The question here is at which biaxial strain in the (001) plane the mean nearest-neighbour distance of AlGa5P6 (Cm) reaches 2.307 Å, within 0.002 Å. Calculations with PET-OMAD-S+D3(BJ) in UPET are used to answer it. Calculations are available only at the following settings: -2, -1, 0, +1 and +2 %.

We begin at 0 % and obtain 2.334 Å.
The value so far is too high. Since stretching a crystal usually moves its atoms apart, the next setting to try is −1 %, which gives 2.321 Å.
A straight line through the last two runs reaches the target at about −2.1 %. The nearest available setting is −2 %, which gives 2.307 Å.
This is close enough to 2.307 Å to end the search, which took three runs in total.